## Searching crystals that contain cadmium for a chosen effective electron mass

This search goes through 9 crystals that contain cadmium to find one with an effective electron mass of 0.43 mₑ, within 0.01 mₑ. The effective electron mass is calculated with PBEsol in VASP, one candidate at a time. Since the band gap of each candidate was calculated earlier, we can list it right away:

```
candidate,band gap (eV)
MgZn4CdO6 (R3),0.830
RbKCd2F6 (P4/mmm),2.982
MgCdHgS3 (P3m1),0.694
ZnCd5S6 (R3),1.186
HfCd2GeO6 (R3),2.070
Cd3HgSeS3 (Pm),0.356
MgAlIn3CdO8 (R3m),1.603
Zn2CdS3 (Cmc2_1),1.698
Sr5CdO6 (Pmmm),2.184
```

Since earlier results for crystals that contain cadmium show that a larger band gap mostly comes with a larger effective electron mass, the band gap gives us a hint about where to look. We begin with ZnCd5S6. Its calculated effective electron mass is 0.13 mₑ. That falls short, so the next candidate is RbKCd2F6, with a larger band gap of 2.982 eV. Its result is 0.43 mₑ. This is the crystal we were looking for, so the search is finished.